This search asks which of 13 crystals of four elements reaches a minimum direct gap of 3.030 eV, within 0.100 eV. We use r2SCANh in VASP 6.6.1 and calculate one candidate at a time. To guide the search, we can use the mean atomic mass of each candidate, which is already known and given in the table.

\begin{tabular}{lr}
\hline
candidate & mean atomic mass (u) \\
\hline
Ca2NbAlO6 (Fm-3m) & 29.60 \\
Li2CdSnS4 (I-42m) & 46.66 \\
HfZnCu2S4 (I-4) & 62.40 \\
Sc2AgAsSe2 (I-4m2) & 71.77 \\
NbAlPb2O6 (Fm-3m) & 63.03 \\
CdCu2SiTe4 (I-42m) & 97.25 \\
CdCu2SnS4 (I-42m) & 60.81 \\
Li2CdSiTe4 (I-42m) & 83.10 \\
Cu2ZnSnS4 (I-4) & 54.93 \\
CdAu2SiTe4 (I-42m) & 130.60 \\
Sr2NbAlO6 (Fm-3m) & 39.11 \\
Mg2NbAlO6 (Fm-3m) & 26.45 \\
In2AgAsSe2 (I-4m2) & 95.06 \\
\hline
\end{tabular}

Among crystals of four elements, earlier results show that the minimum direct gap is mostly smaller when the mean atomic mass is higher. This guided which candidate we tried.

We start with In2AgAsSe2. Its minimum direct gap is 0.591 eV.

The result is below the target. Following the rule of thumb, we turn to a lower mean atomic mass and try Li2CdSnS4 (46.66 u), which gives 3.055 eV.

This crystal is therefore the one we set out to find, with 3.030 eV as the target, and no further candidates needed checking.